**Which of the nitrogen-doped crystals that contain oxygen has the wanted gap between filled and empty levels**

Below, 10 nitrogen-doped crystals that contain oxygen are examined one at a time until one has a gap between filled and empty levels within 0.040 eV of 0.435 eV. Each gap between filled and empty levels is calculated with PBEsol in VASP 6.6.1.

For each candidate, the change in volume per atom from earlier calculations is as follows.

```
candidate  crystal structure                                                              defect  change in volume (%)
Nb2O5                   Pbam                                           N-doped, cell of 28 atoms                  5.76
Ca3SiO5                  R3m                                           N-doped, cell of 27 atoms                  0.53
MgZnO2                    Pm                                           N-doped, cell of 24 atoms                  0.63
SrTiO3                P4/mmm    N-doped, +1% biaxial strain in the (001) plane, cell of 30 atoms                  0.58
La2O3                  P-3m1   N-doped, −1% biaxial strain in the (0001) plane, cell of 30 atoms                  0.47
SrBi2O6                P-31m                                           N-doped, cell of 27 atoms                  0.74
ScAl2GaO6               Imm2                                           N-doped, cell of 40 atoms                  0.89
Al2O3                    R3m                                           N-doped, cell of 35 atoms                  0.83
Mg2SO                 P4/mmm  N-doped, +0.5% biaxial strain in the (001) plane, cell of 32 atoms                 −1.77
ZnCr2O4               spinel                                           N-doped, cell of 28 atoms                 −0.44
```

Earlier results for nitrogen-doped crystals that contain oxygen show that those with a larger change in volume per atom mostly have a larger gap between filled and empty levels. This guides the choice of the next candidate.

Starting with N-doped Ca3SiO5, we obtain 0.000 eV. Since the value falls short of the target, N-doped ScAl2GaO6 was taken next because of its larger change in volume per atom of 0.89 %. The result is 1.195 eV. Since the result exceeds the target, the next choice is N-doped SrTiO3, whose change in volume per atom of 0.58 % is smaller. It yields 0.190 eV. The value lies below the target. The next candidate, N-doped Al2O3, has a larger change in volume per atom of 0.83 % and yields 0.414 eV. This crystal meets the target of 0.435 eV, and the search stops after four runs.